The question is which pressure brings the maximum atomic spin moment of Mn4Ni3Pd (Im-3m) to 3.73 μB, within 0.01 μB. Each run uses PBE in CP2K. The structures used here were relaxed with LDA in advance. Available settings for runs: 0, 4, 8 and 12 GPa, and none in between.

At 0 GPa, the result is 3.82 μB. The first run used the extreme setting and gave a value that is too high, so only settings on one side remain. The next is 4 GPa, which gives 3.76 μB. Not far enough yet. Continuing to 8 GPa gives 3.69 μB. The target of 3.73 μB lies between the results for 4 GPa and 8 GPa, the two neighbouring settings, and is matched by neither within tolerance, so no setting is found. 4 GPa is closest, with 3.76 μB. A linear estimate between them gives about 5.7 GPa.